The aim is to identify, among 8 crystals of three elements, one with a volume per atom of 21.254 Å³ within 0.800 Å³. The candidates are calculated one after the other with PBEsol+SOC in the unnamed code.

The table below lists the known mean atomic mass of each candidate.

```json
[
  {"candidate": "PbBi2Te4", "structure": "I-4m2", "mean atomic mass (u)": 162},
  {"candidate": "MgNi2Te3", "structure": "P6_322", "mean atomic mass (u)": 87},
  {"candidate": "GaAuTe2", "structure": "I-42d", "mean atomic mass (u)": 130},
  {"candidate": "AlAuTe2", "structure": "I-42d", "mean atomic mass (u)": 120},
  {"candidate": "InAuTe2", "structure": "I-42d", "mean atomic mass (u)": 142},
  {"candidate": "ZnCdO2", "structure": "P-4m2", "mean atomic mass (u)": 52},
  {"candidate": "CuSbTe2", "structure": "R-3m", "mean atomic mass (u)": 110},
  {"candidate": "AgH2N", "structure": "I-4", "mean atomic mass (u)": 31}
]
```

For crystals of three elements, a higher mean atomic mass has mostly been found to go with a larger volume per atom in earlier results, and the choice of the next candidate is guided accordingly.

As the first candidate, ZnCdO2 is taken. Its volume per atom comes out as 13.754 Å³. To raise the result, a crystal with a higher mean atomic mass is required, and CuSbTe2, with 110 u, is selected. It gives 24.584 Å³. From a straight line through the two most recent results, a mean atomic mass of about 92 u is expected to meet the target. The next candidate is MgNi2Te3, whose mean atomic mass of 87 u comes closest, and the result is 20.146 Å³. For a target of 21.254 Å³, the results and the rule of the search point to a mean atomic mass between 87 u and 110 u. None of the candidates not yet computed has a mean atomic mass in this range, and the search was therefore concluded after three runs. The closest result was that of MgNi2Te3, at 20.146 Å³.